**A target density among crystals of two elements**

The aim is to find, among 13 crystals of two elements, one with a density of 7.73 g/cm³ (tolerance 0.40 g/cm³). Each candidate is calculated in turn with revPBE+D3(BJ) in VASP 6.6.1. Candidates and their mean atomic mass, known beforehand:

```
candidate	mean atomic mass (u)
SnSe2 (CdI2 type)	92.2
HfC (rock salt)	95.3
AuW (zinc blende)	190.4
PbS (CsCl type)	119.6
AlN (wurtzite)	20.5
TiC (WC type)	29.9
TiB2 (P6/mmm)	23.2
HgSe (zinc blende)	139.8
TiH (wurtzite)	24.4
Fe2O3 (R-3c)	31.9
NiSi2 (fluorite)	38.3
Li2S (antifluorite)	15.3
CaO (rock salt)	28.0
```

Earlier results for crystals of two elements show that those with a higher mean atomic mass mostly have a higher density, which guides the choice.

First up is AlN: 3.30 g/cm³. Too low. Next is SnSe2, with the higher mean atomic mass of 92.2 u, giving 6.18 g/cm³. The last two results, joined by a straight line, suggest a mean atomic mass of roughly 130.8 u. The remaining candidate nearest to it, HgSe at 139.8 u, yields 7.95 g/cm³. That is within tolerance. This crystal is the one looked for, and the search ends.